Which of 12 crystals of space group Pm has a band gap of 1.76 eV, within 0.10 eV? The band gap is calculated for one candidate at a time with r2SCAN in the unnamed plane-wave code. The following table lists the known mean atomic mass of every candidate.

```
candidate  mean atomic mass (u)
Al                        26.98
GaAl3N4                   25.84
La3AlN4                   62.47
ZrC                       51.62
BaTiO3                    46.64
SnO2                      50.24
Si3C3N8                   16.60
GeC2N4                    21.81
TiAl                      37.42
SiC5N8                    14.30
Ge2SiN4                   32.77
Y3AlN4                    43.72
```

Since earlier results for crystals of space group Pm show a smaller band gap mostly where the mean atomic mass is higher, the candidates are chosen with this in mind.

The first candidate is La3AlN4, with a band gap of 1.04 eV.

Since the result is too low, the next candidate has a lower mean atomic mass. ZrC, with 51.62 u, gives 0.00 eV.

For ZrC, the value moved the wrong way despite the mean atomic mass, which shows that the mean atomic mass does not decide everything. The search continues from here. Since the result is too low, the next candidate has a lower mean atomic mass. Ge2SiN4, with 32.77 u, gives 3.43 eV.

A straight line through the last two results puts the target at a mean atomic mass of about 41.95 u. Of the candidates left, Y3AlN4 comes nearest (43.72 u), and it gives 2.21 eV.

From a linear estimate through the last two results, the target lies near a mean atomic mass of 47.76 u. The closest remaining candidate is BaTiO3, at 46.64 u, which gives 2.74 eV.

Contrary to the rule of thumb, the result for BaTiO3 is further from the target. The mean atomic mass alone does not settle the matter, and the search proceeds. For SnO2, chosen for its higher mean atomic mass of 50.24 u after a result that was too high, the calculation gives 1.74 eV.

That is close enough to 1.76 eV, so the search stops after six runs.